Among 11 crystals of two elements, I searched for the one whose band gap is 3.08 eV, with a tolerance of 0.40 eV. I calculated the band gap for each candidate in turn using G0W0@LDA in ABINIT. The crystal structures used here had already been relaxed with LDA. Before calculating anything, I listed the known mean atomic mass of every candidate.

```
candidate	mean atomic mass (u)
ZrO2 (P4_2/nmc)	41
Rb2Te (P6_3/mmc)	100
MgF2 (rutile)	21
SnC (zinc blende)	65
InP (zinc blende)	73
HfO2 (P4_2/nmc)	70
GaN (zinc blende)	42
GaP (zinc blende)	50
AlP (zinc blende)	29
LiF (wurtzite)	13
Ag2O (Pn-3m)	77
```

Earlier results for crystals of two elements show that those with a higher mean atomic mass mostly have a smaller band gap. I used this to guide my choice.

I began the search with MgF2 and obtained 12.15 eV. The value was too high. I therefore picked InP, with a higher mean atomic mass of 73 u, and got 1.39 eV. I drew a straight line through my last two results, which reaches the target at a mean atomic mass of roughly 65 u. I therefore chose SnC, whose mean atomic mass is 65 u, and got 1.62 eV. The value was too low. I therefore picked GaN, with a lower mean atomic mass of 42 u, and got 3.28 eV. That meets the target of 3.08 eV within the tolerance, so this is the crystal I wanted, found after four runs.